### Selection from crystals of space group Imm2 that contain nitrogen by formation energy

The formation energy was to come to -0.81 eV/atom, within 0.05 eV/atom, for one of 9 crystals of space group Imm2 that contain nitrogen. The candidates were calculated singly with PBE in VASP 6.6.1.

The candidates, with their volume per atom from earlier calculations, were as follows.

| candidate | volume per atom (Å³) |
|---|---|
| Sc3AlInN5 | 11.3 |
| NaS2N | 25.2 |
| ZrHf3TiN5 | 11.4 |
| HfWN2 | 11.0 |
| Ga2In3As2N3 | 18.6 |
| TaWN2 | 10.6 |
| Ti2CN | 10.3 |
| In5AsN4 | 18.2 |
| Al6GaAs6N | 21.1 |

The choice was guided by earlier results for crystals of space group Imm2 that contain nitrogen, in which a larger volume per atom mostly went with a higher formation energy.

The search began with NaS2N, which gave 0.03 eV/atom. The result was too high. Next came In5AsN4, with a smaller volume per atom of 18.2 Å³, which gave 0.13 eV/atom. Against the rule of thumb, In5AsN4 took the result further from the target. The volume per atom was clearly not the only factor, and the search continued. Since the value exceeded the target, TaWN2, with its smaller volume per atom of 10.6 Å³, was taken next, giving -0.64 eV/atom. The value was above the target. A smaller volume per atom was needed, and Ti2CN, at 10.3 Å³, gave -0.80 eV/atom. Its result matched -0.81 eV/atom within the tolerance, which made it the crystal looked for.